For Ga2InBN4 (Cm), the minimum direct gap depends on the pressure. We look for the setting that gives 1.27 eV, within 0.01 eV, using PBEsol in VASP 6.6.1. The available settings are limited to 0, 5, 10 and 20 GPa. Other settings cannot be computed.

The first run, at 0 GPa, gives 1.11 eV. The opening run, at one extreme of the settings, fell short of the target. Because of this, only settings on one side are left. We try 10 GPa next and obtain 1.21 eV.

From the last two points, a straight line predicts the target at roughly 16.0 GPa. At 20 GPa, the nearest available setting, we get 1.27 eV. We are now within the tolerance, and the search is complete.